Calculations with PBEsol in VASP 6.6.1 are used to find the pressure at which CoPt (P4/mmm) has a volume per atom of 12.772 Å³, within 0.010 Å³. Runs are available only at the following settings: 0, 1.5, 3, 4.5 and 6 GPa.

The initial run is made at 0 GPa and gives 12.912 Å³. 3 GPa is chosen next because the value is too high and pressure lowers the volume per atom. The calculation returns 12.765 Å³. That lies within the tolerance, which ends the search.